## Search over strain along [110] under uniaxial stress for a target band gap in Na2Zn2SeC (P4mm)

The target is a band gap of 0.473 eV for Na2Zn2SeC (P4mm), with a tolerance of 0.009 eV. We vary the strain along [110] under uniaxial stress and compute each setting with WC in GPAW 26.7.0. Before these calculations, we relax the crystal structures with PBEsol. We restrict the calculations to the settings -1.5, 0, +1.5 and +3 %, since the setup admits no others.

We start at 0 % and obtain 0.528 eV. This is too high, and one run does not show which way to go, so we make a second run at +3 %. It gives 0.444 eV.

A straight line through the last two runs reaches the target at about +2.0 %. The nearest available setting is +1.5 %, and it gives 0.490 eV. The search ends without a match. Settings +1.5 % and +3 % sit next to each other and their results enclose 0.473 eV, yet both miss the tolerance. The nearer one is +1.5 % at 0.490 eV. Interpolating linearly between them gives roughly +2.1 %.

The table that follows gives the complete list of runs, ordered as we perform them.

| strain (%) | band gap (eV) |
|---|---|
| 0 | 0.528 |
| 3 | 0.444 |
| 1.5 | 0.490 |